The search looks among 12 films that contain strontium for one with a surface energy of 0.430 J/m², within 0.020 J/m². Each candidate is calculated in turn with PET-OMAD-S in UPET.

For each candidate, the mean nearest-neighbour distance was calculated earlier. These values appear below.

| candidate | crystal structure | film | mean nearest-neighbour distance (Å) |
|---|---|---|---|
| SrAl2Si2(11-20) | P-3m1 | 4.2 Å | 2.58 |
| SrCuSb(11-20) | P6_3/mmc | 8.9 Å | 2.73 |
| BaSrO2(110) | P4/mmm | 8.2 Å | 2.56 |
| SrAl2Ga2(010) | Imm2 | 6.7 Å | 2.74 |
| SrSi2(001) | P4_132 | 4.9 Å | 2.62 |
| SrS(001) | rock salt | 11.8 Å | 2.95 |
| SrCaO4(100) | I422 | 4.9 Å | 1.80 |
| SrScSi2Sn2(010) | Amm2 | 6.4 Å | 2.82 |
| SrGa2CdPd(110) | P4/nmm | 4.4 Å | 2.67 |
| SrSi(001) | Cmcm | 16.2 Å | 2.80 |
| SrMgCuSb2(11-20) | P3m1 | 8.9 Å | 2.76 |
| SrCl2(010) | Pnnm | 16.6 Å | 2.84 |

The search was guided by earlier results for films that contain strontium. In these, the surface energy is mostly lower where the mean nearest-neighbour distance is larger.

SrCaO4(100) is calculated first. Its surface energy comes out as 1.011 J/m². The result is above the target. So the next candidate has a larger mean nearest-neighbour distance: BaSrO2(110), at 2.56 Å. It gives 0.428 J/m². The crystal meets the condition. The search took two runs.